Problem: which of 9 crystals that contain arsenic has a volume per atom of 14.4 Å³, within 0.5 Å³? The volume per atom is calculated for one candidate at a time with MACE-MPA-0 in MACE.

We start from the mean atomic mass, which is known for all candidates:

<table>
<tr><th>candidate</th><th>mean atomic mass (u)</th></tr>
<tr><td>In6AsP5 (Cm)</td><td>76.6</td></tr>
<tr><td>TaNbAsP (Imm2)</td><td>94.9</td></tr>
<tr><td>NbAsO4 (P-1)</td><td>38.6</td></tr>
<tr><td>AlGa3AsPN2 (Cm)</td><td>46.3</td></tr>
<tr><td>Mo2AsP (Pmn2_1)</td><td>74.4</td></tr>
<tr><td>LiAsO3 (R-3)</td><td>26.0</td></tr>
<tr><td>Al8Sb4As3P (R3m)</td><td>59.9</td></tr>
<tr><td>SrSn2As2 (R-3m)</td><td>95.0</td></tr>
<tr><td>CaCdCoAs2 (I-4m2)</td><td>72.3</td></tr>
</table>

Earlier results for crystals that contain arsenic show that those with a higher mean atomic mass mostly have a larger volume per atom. This guides the choice of the next candidate.

1. Starting with AlGa3AsPN2, the calculation gives a volume per atom of 16.1 Å³.
2. Too high, then. Next is NbAsO4, whose mean atomic mass of 38.6 u is lower, and it yields 14.4 Å³.

That result matches the target of 14.4 Å³, and the search stops after two runs.